At which biaxial strain in the (0001) plane does the band gap of HfS2 (CdI2 type) reach 1.801 eV, within 0.009 eV? We answer this with G0W0@LDA calculations in ABINIT. The geometries rest on PBE+D3(BJ), with which we relax each crystal before the calculations reported here. We can run the calculation only at -0.8, 0, +0.8 and +1.6 %.

The first run, at 0 %, gives 1.870 eV. This value is too high, and one run does not tell us which way to go, so we add a second run at −0.8 %. It gives 1.803 eV. The value falls within the tolerance, which concludes the search.